We look for a density of states near the Fermi level of 0.793 states/eV per atom, within 0.070 states/eV per atom, among 10 crystals with the cubic perovskite structure that contain sulfur, calculating one candidate at a time with PBEsol in VASP.

The table below lists the mean nearest-neighbour distance of every candidate, taken from earlier calculations.

```
candidate	mean nearest-neighbour distance (Å)
VPbS3	2.4897
YCoS3	2.3848
NdFeS3	2.4308
TiPbS3	2.5463
SrSnS3	2.6949
LaFeS3	2.4393
BaTiS3	2.5804
KTaS3	2.6044
PrFeS3	2.4254
YFeS3	2.4143
```

Earlier results for crystals with the cubic perovskite structure that contain sulfur show that those with a larger mean nearest-neighbour distance mostly have a lower density of states near the Fermi level. We use this to guide the choice.

First comes NdFeS3: 2.181 states/eV per atom.

This lies above the target. A crystal with a larger mean nearest-neighbour distance comes next, namely KTaS3 (2.6044 Å), and the result is 0.352 states/eV per atom.

From the last two results, a linear estimate gives a mean nearest-neighbour distance of about 2.5625 Å. We take TiPbS3, the nearest remaining crystal at 2.5463 Å, and get 0.324 states/eV per atom.

The rule of thumb fails for TiPbS3: its result moved away from the target. The mean nearest-neighbour distance is not the whole story, so we go on. Since the value is too low, the next candidate has a smaller mean nearest-neighbour distance: VPbS3 with 2.4897 Å, giving 0.676 states/eV per atom.

A straight line through the last two results puts the target at a mean nearest-neighbour distance of about 2.4709 Å. Of the crystals left, LaFeS3 (2.4393 Å) comes nearest, and it gives 0.788 states/eV per atom.

That is close enough to the target of 0.793 states/eV per atom, so this crystal is the answer.